## A chosen minimum direct gap for GaAs (wurtzite), reached by varying the thickness of a film with (10-10) faces

We look for the thickness of a film with (10-10) faces that brings the minimum direct gap of GaAs (wurtzite) to 1.317 eV (tolerance 0.060 eV), calculating with PBE in SIESTA. The structures come from an earlier relaxation with PBEsol. Calculations can be done at 3.5, 6.9, 10.4 and 13.9 Å and at no other setting.

The first run, at 10.4 Å, gives 1.127 eV.
That is too low. One run alone does not tell which way to go, so the next is at 6.9 Å. It gives 1.301 eV.
That is within the tolerance, so the search stops here.